Search over biaxial strain in the (0001) plane for a target minimum direct gap in W2Mo2Te5Se3 (P3m1)

To find the biaxial strain in the (0001) plane at which the minimum direct gap of W2Mo2Te5Se3 (P3m1) comes to 0.43 eV within 0.01 eV, we ran rev-vdW-DF2 calculations in VASP 6.6.1. The possible settings were -1.6, -0.8, 0 and +0.8 %, and runs were restricted to these.

The search began at 0 %. The result was 0.25 eV. Because the value was too low and one run gave no direction, we made a second run at −0.8 %. It came out at 0.34 eV. Drawing a straight line through the last two results put the target near −1.60 %. The closest setting we could use was −1.6 %. It gave 0.43 eV. It lay within the tolerance, and the search stopped there.